The aim is to find, among 13 crystals that contain germanium, a crystal whose band gap is 3.8 eV to within 0.2 eV. Candidates are calculated one after another using mBJ in VASP. The crystal structures had been relaxed beforehand with r2SCAN.

The table below gives the known mean atomic mass for every candidate.

| candidate | mean atomic mass (u) |
|---|---|
| SiGeSe2S2 (P1) | 54 |
| ZrGeO3 (P4mm) | 42 |
| BaGeH2O4 (I-42d) | 34 |
| Mg2HfGeO6 (R3) | 40 |
| Ag4SiGeS6 (P1) | 60 |
| ZnCd3Si2Ge2O12 (P1) | 40 |
| LaGeNO2 (Pmma) | 52 |
| MnGeO3 (R-3) | 35 |
| NaGeI3 (R3m) | 95 |
| Cd4SiGeO8 (P2/m) | 48 |
| Hf2TiGeO8 (Cm) | 50 |
| Cu2HgGeS4 (I-42m) | 66 |
| PdRuGe2 (Pmn2_1) | 88 |

The selection is guided by a trend seen in earlier results for crystals that contain germanium: those with a higher mean atomic mass tend to have a smaller band gap.

1. Calculation begins with BaGeH2O4, which gives 6.7 eV.
2. The last value being too high, Ag4SiGeS6 follows, with a higher mean atomic mass of 60 u. It returns 1.7 eV.
3. Since the value falls short of the target, the next candidate has a lower mean atomic mass. This is ZnCd3Si2Ge2O12 (40 u), which yields 3.8 eV.

This crystal therefore meets the requirement, and the search concludes after three runs.